The task is to find a crystal among 11 films with (110) faces whose ionisation energy is 8.71 eV. A deviation of 0.10 eV is allowed. We calculate one candidate after another with LDA in Quantum ESPRESSO. The structures used here come from an earlier relaxation with r2SCAN.

Earlier calculations give the band gap of every candidate. These values are listed below.

```
candidate	crystal structure	film	band gap (eV)
CdSe(110)	zinc blende	6.6 Å	1.311
LaVO4(110)	I4_1/amd	10.5 Å	2.841
Na2PtH6(110)	Fm-3m	5.1 Å	3.947
In2SbAs(110)	I-42d	8.9 Å	0.671
SiO2(110)	C222_1	4.4 Å	5.535
BP(110)	zinc blende	9.6 Å	0.374
MgTe2(110)	Pa-3	12.4 Å	0.886
SnC(110)	zinc blende	8.9 Å, H-capped	1.748
SrCl2(110)	fluorite	22.0 Å	4.374
SnO2(110)	rutile	13.5 Å	0.886
ZnO(110)	zinc blende	11.3 Å	1.073
```

Earlier data on films with (110) faces help here. In these, the ionisation energy is mostly higher where the band gap is larger. This tells us which candidate to try.

1. The first calculation is for MgTe2(110). It gives 5.01 eV.
2. The last result is too low. We therefore try SiO2(110), whose band gap of 5.535 eV is larger. This gives 8.64 eV.

The tolerance is met. We have found the crystal we were looking for.